### PbSe (rock salt): biaxial strain in the (001) plane for a specified minimum direct gap

This search finds the biaxial strain in the (001) plane for which PbSe (rock salt) reaches a minimum direct gap of 0.503 eV, with a tolerance of 0.008 eV. Runs use PBE in VASP. Runs are possible only at -1.6, -0.8, 0, +0.8 and +1.6 %.

Run 1 is at 0 %: 0.438 eV.

This is too low, and one run does not show which direction raises it. A second run at -0.8 % gives 0.393 eV.

From a straight line through the last two points, the target lies near +1.16 %. At +0.8 %, the nearest setting, the result is 0.476 eV.

A straight-line estimate gives about +1.32 %. The nearest setting, +1.6 %, yields 0.508 eV.

That meets the target within the tolerance. The search stops here after four runs.